The aim was to find, among 11 crystals that contain sulfur, one whose minimum direct gap is 2.5 eV to within 0.1 eV. I used TASK in VASP 6.6.1 and calculated one candidate at a time. The structures used here were relaxed beforehand with HSE06+D3. The table below gives the known mean atomic mass of every candidate.

| candidate | mean atomic mass (u) |
|---|---|
| H4CSN2 (Pmc2_1) | 9.51 |
| SnS2 (P6_3mc) | 60.94 |
| H2C9S2I2N2 (P-1) | 26.83 |
| CSO (R3m) | 20.02 |
| PtS2 (CdI2 type) | 86.40 |
| H3C4S (P2_1/c) | 10.39 |
| HfS3 (P2_1/m) | 68.67 |
| SnS2 (R-3m) | 60.94 |
| H5C9SClO (P-1) | 11.57 |
| CS2 (P4_2/mnm) | 25.38 |
| CS2 (Cmce) | 25.38 |

I relied on a trend seen in earlier results for crystals that contain sulfur: where the mean atomic mass is higher, the minimum direct gap mostly falls. My first calculation was for CS2 (Cmce). The result is 4.2 eV. That is too high, so I turned next to a crystal with a higher mean atomic mass: SnS2 (P6_3mc), whose mean atomic mass is 60.94 u. It gives 2.5 eV. After two runs, SnS2 (P6_3mc) meets the target with 2.5 eV.